# Finding the biaxial strain in the (100) plane that gives Na2Si2Se5 (Cmcm) the wanted mean nearest-neighbour distance

At which biaxial strain in the (100) plane does the mean nearest-neighbour distance of Na2Si2Se5 (Cmcm) reach 2.4072 Å, within 0.0004 Å? We answer this with PET-OMat-S+D3(BJ) calculations in UPET. Only -2.25, -1.5, -0.75 and 0 % are available as settings for the runs.

At -0.75 %, the first calculation yields 2.4134 Å.

With the value too high, we turn to -2.25 %, because stretching a crystal usually moves its atoms apart. This run gives 2.4075 Å.

This meets the target of 2.4072 Å within the tolerance, which ends the search after two runs.